The aim of this part of the work was to locate the share of N replaced by O for which the lattice parameter c of GaInN2 (P3m1) equals 5.5230 Å within a tolerance of 0.0060 Å. The calculations were carried out with PET-OMAD-S in UPET. Since runs are possible only at 0, 5.56, 12.5 and 25 %, the answer is restricted to these values.

Starting at 0 %, we obtain 5.5114 Å. With the first run at the edge of the range giving too low a value, the search could continue in one direction only, and the run at 5.56 % then gave 5.5259 Å. This value lies within the tolerance, so the search was complete after two runs.